Finding the thickness of a film with (11-20) faces that gives ZnHgSeS (P3m1) a target minimum direct gap

We want to find the thickness of a film with (11-20) faces at which ZnHgSeS (P3m1) has a minimum direct gap of 1.4 eV, give or take 0.1 eV. The runs use rSCAN in VASP 6.6.1. Structure relaxation was done in an earlier step, using PBEsol. Calculations are possible at 4, 6.1, 8.1 and 10.1 Å, and at no other settings.

Our first setting is 4 Å, which gives 2.2 eV. With the first run at the end of the range already too high, every remaining candidate lies on one side. The workflow picks 8.1 Å and obtains 1.7 eV. That moved in the right direction, though not far enough. The next run is at 10.1 Å, further on, and gives 1.4 eV. Since the value is within the tolerance, the workflow stops at this point.